One at a time, candidates from 10 crystals that contain zirconium are calculated with r2SCAN in the unnamed code until one shows a density of states at the Fermi level of 0.46 states/eV per atom, within 0.01 states/eV per atom. Before these calculations, the structures were relaxed with PBEsol.

For all candidates, the mean atomic mass is known beforehand. It is listed below.

```
candidate,mean atomic mass (u)
SrZrSi2 (Amm2),59
ZrCo2Pt2 (I4/mmm),120
BaZrSi2 (Amm2),71
CaZrSi2 (Amm2),47
ZrCo2Si2 (I4/mmm),53
ZrTaSi2 (R-3m),82
ZrTi2Co2 (I4/mmm),61
ZrNbC2 (R-3m),52
CaZrC4 (P-1),30
EuZrC4 (C2/m),49
```

Previous results for crystals that contain zirconium show mean atomic mass and density of states at the Fermi level rising mostly together, those with a higher mean atomic mass having a higher density of states at the Fermi level. This guides the selection. For ZrTaSi2, the first candidate, the calculated density of states at the Fermi level is 0.55 states/eV per atom. The result is too high. The next candidate therefore has a lower mean atomic mass: BaZrSi2, at 71 u, which gives 0.59 states/eV per atom. The value for BaZrSi2 departs from the target, which the rule of thumb did not predict. The mean atomic mass is thus not all that counts, and the search proceeds. Since the value is too high, SrZrSi2 is chosen next for its lower mean atomic mass of 59 u. It yields 0.47 states/eV per atom. The value matches 0.46 states/eV per atom within the tolerance, so this is the crystal sought.